**Worked exercise: searching crystals of space group Cmcm for a given volume per atom**

Problem: which of 11 crystals of space group Cmcm has a volume per atom of 23.61 Å³, within 0.60 Å³? We calculate the volume per atom one candidate at a time, with PBE in VASP 6.6.1. The mean atomic mass of each candidate is already known. It is listed below.

```
candidate  mean atomic mass (u)
Zr                           91
NiO                          37
MgC                          18
Pr2B                         98
BaTe                        132
GeN                          43
CaC                          26
CdP                          72
BeC                          11
NdCdC                        90
KF                           29
```

We can use a trend found in earlier results for crystals of space group Cmcm. In these crystals, the volume per atom is mostly larger where the mean atomic mass is higher. That guides our choice.

A first calculation for CdP yields a volume per atom of 21.19 Å³. We are below the target. We therefore move to a higher mean atomic mass. The candidate NdCdC has 90 u and gives 20.61 Å³. The result for NdCdC moved away from the target. This goes against the rule of thumb. Clearly the mean atomic mass is not all that counts. We continue the search. We are below the target. We therefore move to a higher mean atomic mass. The candidate Pr2B has 98 u and gives 25.58 Å³. From the last two points, a straight line predicts a mean atomic mass of roughly 95 u. The nearest remaining crystal is Zr, with 91 u. It yields 23.38 Å³. That is close enough to 23.61 Å³. This crystal is our answer.